## Tuning the mean nearest-neighbour distance of MoSe2 (P6_3/mmc) by biaxial strain in the (0001) plane

At which biaxial strain in the (0001) plane does the mean nearest-neighbour distance of MoSe2 (P6_3/mmc) come to 2.495 Å? The answer is found by calculations with PET-MAD-S 1.6+D3(BJ) in UPET 0.3.1. A deviation of up to 0.002 Å is accepted. Calculations are restricted to the settings -4.5, -3, -1.5 and 0 %.

The search starts at 0 %. The result is 2.525 Å.
The current value is too high. It is known that stretching a crystal usually moves its atoms apart. The search therefore moves to −3 %, which gives 2.503 Å.
A straight line through the last two runs reaches the target at about −4.1 %. The nearest available setting is −4.5 %. The run at −4.5 % gives 2.494 Å.
The result matches the target of 2.495 Å within the tolerance. No further runs are needed.